Here I try to find, out of 8 crystals that contain tantalum, one whose band gap is 4.300 eV within 0.200 eV. Each candidate is calculated separately with HSE06 in the unnamed plane-wave code. For each candidate, the formation energy is available from earlier calculations:

```
candidate,structure,formation energy (eV/atom)
Ta3WN4,P-6m2,-0.978
NaTaO3,R3c,-2.735
TaNbIn2O8,P2,-2.388
Hf3TaN4,P4/mmm,-1.548
Y2TaN3O,Immm,-1.821
ScZrTaO6,P4_2nm,-3.402
Rb2KTaNb2O9,P3m1,-2.576
ZrTaCN,R3m,-1.217
```

Earlier results for crystals that contain tantalum show that those with a higher formation energy mostly have a smaller band gap. I used this to choose among the candidates.

The first candidate is Hf3TaN4, with a band gap of 0.000 eV. To bring the value up, I pick ScZrTaO6, with a lower formation energy (-3.402 eV/atom), and get 4.956 eV. The result is too high. I move to a higher formation energy and try NaTaO3 (-2.735 eV/atom), which gives 4.340 eV. With this result, the search is complete. This is the crystal I was after.